Which value of the shear strain between [100] and [001] gives AlFeCoNi (P4mm) the wanted mean nearest-neighbour distance

Using MACE-MPA-0 in MACE 0.3.16, we searched for the shear strain between [100] and [001] at which AlFeCoNi (P4mm) has a mean nearest-neighbour distance of 2.4399 Å, within 0.0020 Å. Only 0, +1.5, +3 and +4.5 % are available as settings for the runs.

Starting at +1.5 %, we obtain 2.4520 Å.

Since the result is too high, we tried 0 % to see the trend. It gives 2.4638 Å.

The linear estimate is +3.0 %. The nearest setting we can use is +3 %. It gives 2.4404 Å.

This is within the tolerance, and the search ends.